# Dependence of the mean nearest-neighbour distance of ZrHf3TeSe7 (single layer) on share of Hf replaced by Ti

At which share of Hf replaced by Ti does the mean nearest-neighbour distance of ZrHf3TeSe7 (single layer) reach 2.60 Å, within 0.01 Å? MACE-MPA-0 calculations in MACE 0.3.16 are used to find out. Runs are available only at 0, 33.3, 66.7 and 100 %.

At 66.7 %, the starting point, the result is 2.62 Å. This is too high, and one run does not show which way to go, so a second run is made at 100 %. It gives 2.60 Å. The search ends at 100 %, where the value of 2.60 Å is within tolerance.